### Screening crystals of three elements for a target elastic constant C11

To find which of 13 crystals of three elements came to an elastic constant C11 of 156.26 GPa, within 10.00 GPa, candidates were calculated singly in UPET 0.3.1 with PET-OMat-S. Values of mean nearest-neighbour distance from earlier calculations were available for all candidates and are given below.

| candidate | structure | mean nearest-neighbour distance (Å) |
|---|---|---|
| Pt2RhIr | P3m1 | 2.71 |
| Mg4OsN4 | P-43m | 2.09 |
| GaCu2Au | Heusler | 2.65 |
| Hf4As4C | I4/mmm | 2.51 |
| AlCu2Mo3 | P4/mmm | 2.66 |
| Mg2AlTl | F-43m | 3.09 |
| Co5Ni4Pt | P3m1 | 2.47 |
| ZrHfNb4 | F-43m | 2.94 |
| MgZnSe2 | I-42d | 2.52 |
| HfW4C5 | R-3m | 2.19 |
| InAg6Sn | Fm-3m | 3.01 |
| Mn3Zn2Tl | P4/mmm | 2.69 |
| HfNb2C | P6_3/mmc | 2.44 |

Among crystals of three elements, a larger mean nearest-neighbour distance had mostly gone with a lower elastic constant C11 in earlier results. The choice was guided by this.

The first candidate was Mg4OsN4, whose elastic constant C11 came out as 227.98 GPa. Since the value exceeded the target, the next candidate was HfW4C5, with a larger mean nearest-neighbour distance of 2.19 Å. Its result was 464.60 GPa. HfW4C5 went against the expected trend, moving away from the target, which showed that more than the mean nearest-neighbour distance mattered. To bring the value down, ZrHfNb4 was calculated next, its mean nearest-neighbour distance being 2.94 Å and thus larger. The result was 156.32 GPa. The crystal therefore met the requirement, and the search stopped here.